# What pressure gives Y2TaNbO8 (P2) the density we want?

The question here is which pressure brings the density of Y2TaNbO8 (P2) to 6.815 g/cm³, within 0.020 g/cm³. We answer it with PBEsol calculations in Quantum ESPRESSO. The choice is limited to the settings that can actually be calculated, namely 0, 4, 8 and 12 GPa.

We start at 12 GPa and get 7.119 g/cm³. Physics gives a clear hint here, since pressure raises the density. As the value so far is too high, the next step is 8 GPa, which yields 6.973 g/cm³. A straight line through the last two runs reaches the target at about 3.7 GPa. The nearest available setting is 4 GPa, which gives 6.821 g/cm³. With this result inside the tolerance, the search is complete after three runs.